### Finding a crystal with a given minimum direct gap among crystals that contain boron

Among 11 crystals that contain boron, which one has a minimum direct gap close to 3.023 eV? We accept anything within 0.200 eV. Each run is a revTPSS calculation in VASP 6.6.1. Before these calculations, the crystal structures had been relaxed. The method for that was PBEsol. Each candidate comes with a known mean atomic mass. The table shows these values.

| candidate | structure | mean atomic mass (u) |
|---|---|---|
| Nb2B2SO7 | Cm | 29 |
| LaCo3B4O12 | R32 | 28 |
| InB3N4 | P-43m | 25 |
| Sc2Al3BN6 | Cm | 22 |
| AlBP2 | R3m | 25 |
| Na4BN2Cl | P4/mmm | 21 |
| CuBS2 | I-42d | 35 |
| Ag4BN2Cl | P4/mmm | 63 |
| AlBN2 | P-4m2 | 16 |
| BN | wurtzite | 12 |
| AlBN2 | P3m1 | 16 |

We can lean on earlier results for crystals that contain boron. In those, the minimum direct gap is mostly smaller where the mean atomic mass is higher. So we pick candidates with that in mind.

The first candidate is LaCo3B4O12. Its minimum direct gap comes out at 1.164 eV. The value is below the target. Next comes a crystal with a lower mean atomic mass: AlBN2 (P-4m2), at 16 u. Its result is 3.023 eV. That result falls inside the tolerance. The search ends here with this crystal, after two runs.